To find which of 10 crystals of three elements reaches a longitudinal speed of sound of 3.82 km/s within 0.10 km/s, the candidates are calculated in turn with r2SCAN in the unnamed code.

Earlier calculations provide the mean nearest-neighbour distance for every candidate, as shown in the following table.

| candidate | structure | mean nearest-neighbour distance (Å) |
|---|---|---|
| CuAgSn | half-Heusler | 2.65 |
| CuInS2 | P-4m2 | 2.36 |
| ZnCdAs4 | F222 | 2.50 |
| Pb4SeS3 | Pm-3m | 3.02 |
| Al2RhRu | Heusler | 2.58 |
| ZnCdSb4 | F222 | 2.78 |
| In2PN | P-4m2 | 2.30 |
| HfNb3N4 | P-6m2 | 2.21 |
| TaNbSi | P3m1 | 2.54 |
| NiCu2Ag | P4/mmm | 2.60 |

For crystals of three elements, earlier results indicate that the longitudinal speed of sound is mostly lower where the mean nearest-neighbour distance is larger. The search uses this to decide which candidate to try.

1. The first candidate is ZnCdSb4, with a calculated longitudinal speed of sound of 3.17 km/s.
2. To bring the value up, the next candidate should have a smaller mean nearest-neighbour distance. The choice is CuAgSn, at 2.65 Å, which gives 3.76 km/s.

With this result inside the tolerance, the crystal is identified, and the workflow stops after two runs.